**Search over biaxial strain in the (001) plane for a target mean nearest-neighbour distance of Ba2ZrTiO6 (P4/mmm)**

We look for the biaxial strain in the (001) plane that brings the mean nearest-neighbour distance of Ba2ZrTiO6 (P4/mmm) to 2.1902 Å, to within 0.0020 Å, with rigid-ion Morse calculations run in LAMMPS. No setting other than -3, -1.5, 0, +1.5 and +3 % can be run.

We start at 0 % and obtain 2.1808 Å. The value so far is too low. Since stretching a crystal usually moves its atoms apart, the next setting is +3 %, which gives 2.1965 Å. A straight line through the last two results points to roughly +1.8 %. We take +1.5 %, the nearest setting available, and get 2.1900 Å. That meets the target 2.1902 Å within the tolerance. Search complete after three runs.